# Progress on adjusting share of Sb replaced by Bi to bring the lattice parameter a of SbAs (C2/m) to a target value

For SbAs (C2/m), the task is to tune the share of Sb replaced by Bi until the lattice parameter a is 7.8761 Å, within 0.0200 Å. Each setting is calculated with PBE in the unnamed code. Only the settings 0, 16.7, 66.7, 83.3 and 100 % are available for runs.

The first run, at 66.7 %, gives 8.0522 Å. Too high, and with one run we do not know in which direction to change the setting. The second run, at 100 %, gives 8.1394 Å.

The last step went the wrong way, so the next run is at 0 %, on the other side. It gives 7.7928 Å. From a linear estimate through the last two points, the target lies near 24 %. We ran the closest available setting, 16.7 %, and obtained 7.8718 Å. The value is within the tolerance, and we stopped the search at this point, after four runs in total.